The question is at what pressure the change in volume per atom of Pt3Sn (Cu3Au type) reaches -2.833 %, to within 0.200 %. It is answered by calculations with PET-OMAD-S in UPET 0.3.1. The set-up allows 3, 6, 9 and 12 GPa only, so any answer has to come from one of these.

The first run, at 3 GPa, gives -1.405 %.

As the opening run used the end-most setting and the result was too high, the search can only go one way from here. 9 GPa gave -4.039 %.

Drawing a straight line through the last two points puts the target near 6.3 GPa. We run the nearest available setting, 6 GPa, and get -2.789 %.

This meets the target of -2.833 % to within the tolerance, and the search ends.